Finding the biaxial strain in the (001) plane that gives Si3Ge2C3 (Cmm2) a chosen mean nearest-neighbour distance

At what biaxial strain in the (001) plane does the mean nearest-neighbour distance of Si3Ge2C3 (Cmm2) come to 2.030 Å, within 0.001 Å? I answered this with PBE calculations in GPAW. It should be said that runs could only be carried out at -1.5, -0.75, 0, +0.75 and +1.5 %, and no intermediate settings were considered.

A first run was made at 0 %, and the result is 2.023 Å. It is known that stretching a crystal usually moves its atoms apart. As the result up to this point was too low, this pointed towards +1.5 %, which gave 2.037 Å. A linear estimate from the last two runs puts the target at roughly +0.75 %, so the next run was at +0.75 %, the closest setting available. It gives 2.030 Å. This is within the tolerance, so the search ended here.